We look for the pressure at which AlH3 (R-3c) has a density of 1.74 g/cm³. A deviation of up to 0.03 g/cm³ is accepted. Each run is a PET-OMAD-S calculation with UPET. Only the settings 0, 5, 10, 15 and 20 GPa are available for runs.

At 0 GPa, the first calculation gives 1.55 g/cm³.

The search stands at a value that is too low. It is known that pressure raises the density. Following that, the next setting is 5 GPa. It gives 1.73 g/cm³.

That is within the tolerance of the target. The search ends here.